Searching crystals of space group Immm for a target minimum direct gap

Candidates: 8 crystals of space group Immm. Wanted: a minimum direct gap of 3.365 eV, tolerance 0.040 eV. The minimum direct gap is computed candidate by candidate with HSE06 in the unnamed plane-wave code. The crystal structures were relaxed beforehand with PBE. The mean atomic mass is already known for every candidate:

```
candidate  mean atomic mass (u)
Sc2GaN3                    33.6
TiGe3O8                    32.8
Zr2GeO6                    39.0
Na2PtO2                    54.6
TiSn3O8                    44.3
HfGe3O8                    43.7
Mg3Zn2O5                   28.4
Pb3Se2S                   135.3
```

Guide for this search: among crystals of space group Immm, those with a higher mean atomic mass mostly have a smaller minimum direct gap. This comes from earlier results. Na2PtO2 is calculated first. It gives 3.295 eV. Too low. So the next pick has a lower mean atomic mass. TiSn3O8, with 44.3 u, gives 3.389 eV. This is the crystal the search was for. The search ends.